**ZrHfTi2O8 (C222): solving for the strain along [001] under uniaxial stress that yields a given volume per atom**

The question here is at which strain along [001] under uniaxial stress the volume per atom of ZrHfTi2O8 (C222) reaches 13.164 Å³, within 0.005 Å³. We answer it with MACE-MPA-0 calculations in MACE. The set of settings that can be run is fixed to -1.6, -0.8, 0, +0.8 and +1.6 %.

To begin, we calculate at 0 %. The result is 13.211 Å³. So far the value is too high, and stretching a crystal usually gives it more volume. That points to -0.8 % as the next setting, and it gives 13.187 Å³. From the last two runs, a linear estimate lands at about -1.57 %. The closest setting we have is -1.6 %. There the value is 13.163 Å³. This is within the tolerance of the target, so the search stops here.

For reference, here are all of the runs from this section in the order they were made.

| strain (%) | volume per atom (Å³) |
|---|---|
| 0 | 13.211 |
| -0.8 | 13.187 |
| -1.6 | 13.163 |